The task is to find, among 8 crystals of two elements, the one with an elastic constant C33 of 150 GPa within 20 GPa. Calculations with PBE in VASP treat the candidates one by one.

Each candidate already has a calculated mean nearest-neighbour distance from earlier work, listed here:

```
candidate  structure  mean nearest-neighbour distance (Å)
Si2Sn          P-3m1                                 2.43
PdO         P4_2/mmc                                 2.05
Si7Ge          P-4m2                                 2.38
Li3Sb       P6_3/mmc                                 2.70
MoN          WC type                                 2.19
NbRe2         I4/mmm                                 2.75
TiO2        P4_2/mnm                                 1.96
HgBi2         P6/mmm                                 3.29
```

Earlier results for crystals of two elements show that those with a larger mean nearest-neighbour distance mostly have a lower elastic constant C33. This guides the choice of candidates.

1. A calculation for MoN, the first candidate, gives an elastic constant C33 of 726 GPa.
2. The value is too high, so HgBi2, with a larger mean nearest-neighbour distance of 3.29 Å, comes next and gives 92 GPa.
3. The value is too low, so Li3Sb, with a smaller mean nearest-neighbour distance of 2.70 Å, comes next and gives 73 GPa.
4. With Li3Sb, the result drifts away from the target, so the rule based on the mean nearest-neighbour distance does not hold here. Since the value lies below the target, the search picks Si2Sn, whose mean nearest-neighbour distance of 2.43 Å is smaller. It gives 138 GPa.

This crystal is the one the search looks for, so the search stops here.